**Among crystals that contain caesium, a crystal with the right effective hole mass**

This search aims to find which of 10 crystals that contain caesium reaches an effective hole mass of 1.3 mₑ, to within 0.1 mₑ. The calculations use PBEsol in GPAW, one crystal after another.

What earlier calculations tell us about the band gap of the candidates is summarised in this table.

```
candidate,structure,band gap (eV)
Cs4Sn3PbCl12,Im-3m,0.794
Cs2GeSnCl6,P4/m,0.479
Cs5Br2Cl3,Cmmm,4.703
CsPbBr2Cl,P4/mmm,1.397
CsF,rock salt,5.371
CsLuSe2,R-3m,1.585
Cs2Sn2Br3Cl3,P4mm,0.696
CsAu3S2,P-3m1,1.709
Cs2Te3,Cmc2_1,0.518
Cs2SnPbF6,P4/mmm,1.754
```

In earlier calculations on crystals that contain caesium, a larger band gap has mostly been accompanied by a larger effective hole mass, which gives the search a sensible direction.

First in line is Cs2GeSnCl6, with a calculated effective hole mass of 0.1 mₑ.

Being too low, the result points towards a larger band gap, so Cs5Br2Cl3 is tried next. Its band gap is 4.703 eV, and it yields 1.2 mₑ.

The result sits close enough to the target to settle the matter, and the search ends with this crystal after two runs.